**Locating a chosen transverse speed of sound among crystals of four elements**

Among 12 crystals of four elements, we look for one whose transverse speed of sound comes to 3.975 km/s, allowing 0.100 km/s. The transverse speed of sound is obtained with SevenNet-l3i5 in SevenNet, candidate by candidate. For every candidate the mean atomic mass is known in advance. The values are given below.

| candidate | structure | mean atomic mass (u) |
|---|---|---|
| HfTi2CN2 | I4mm | 52.37 |
| ScAlIn2O6 | R-3 | 39.76 |
| Si4GeSnN8 | P1 | 29.70 |
| BaCuRuAs2 | I-4m2 | 90.36 |
| CoNi3Si3Ge | Pm | 48.99 |
| InPN2O | Cm | 37.96 |
| Ba3CdP2O | P4/mmm | 86.05 |
| ZnCdCu2O4 | P4/mmm | 46.11 |
| HfTi2VO8 | P-1 | 37.76 |
| Na2TaNbO6 | R-3 | 41.58 |
| ScIn2Cu3O6 | C2/m | 46.77 |
| ZnHgTeSe | P3m1 | 118.14 |

Among crystals of four elements, a higher mean atomic mass has mostly gone together with a lower transverse speed of sound in earlier results, and the search makes use of this.

The first candidate is Ba3CdP2O, whose transverse speed of sound comes out at 1.733 km/s. Being too low, the value points to a lower mean atomic mass. Accordingly, Si4GeSnN8 (29.70 u) is calculated next, giving 4.798 km/s. Fitting a straight line to the last two results gives about 44.83 u as the mean atomic mass for the target. With 46.11 u, ZnCdCu2O4 is the nearest candidate left, and it comes out at 2.595 km/s. A linear estimate from the two latest results places the target near a mean atomic mass of 35.83 u. Among the remaining candidates, HfTi2VO8 (37.76 u) is closest, and its result is 4.026 km/s. Since this falls within the tolerance, the search is complete and this crystal is the answer.